**The biaxial strain in its plane that gives Ga2SeS (single layer) a chosen film height**

The task is to find a biaxial strain in its plane for Ga2SeS (single layer). At that biaxial strain in its plane, the film height should be 4.69 Å, within 0.01 Å. Calculations with PBE in GPAW answer this. The settings at which a calculation may be performed are restricted to 0, +1, +2 and +4 %.

A first calculation at 0 % gives 4.75 Å.
The first value was too high. It came from a setting at the end of the range. Every other setting lies on the same side. We try +2 % and get 4.68 Å.
This is within the tolerance. The search ends here.
For exactly 4.69 Å, interpolation between the runs gives about +1.71 %.